Which biaxial strain in the (001) plane brings the minimum direct gap of Al3GaO6 (Pm) to 5.868 eV, within 0.020 eV? GLLB-SC calculations in GPAW give the answer. Before these calculations, the crystal structures had been relaxed with PBEsol. The only available settings are 0, +0.8, +1.6 and +2.4 %.

At 0 %, the first run gives 6.005 eV.

Because the first run already sits at the end of the available range and its result is too high, the search continues on the one remaining side with +1.6 %, which yields 5.744 eV.

The linear estimate from the last two runs is about +0.84 %, so the next run is at +0.8 %, the nearest setting: 5.869 eV.

This meets the target of 5.868 eV within tolerance, and no further runs are needed.